To establish the biaxial strain in the (001) plane that gives Ge4SnSe5 (Cm) a density of 5.95 g/cm³, within 0.01 g/cm³, a series of PBEsol calculations is run in GPAW. Calculations are available only at -3, -2, -1 and 0 %.

The search begins at 0 %, where the result is 5.85 g/cm³. The value obtained so far is too low. Since stretching a crystal usually lowers its density, the next setting is −2 %, which gives 5.95 g/cm³. With this result inside the tolerance, the search is complete after two runs.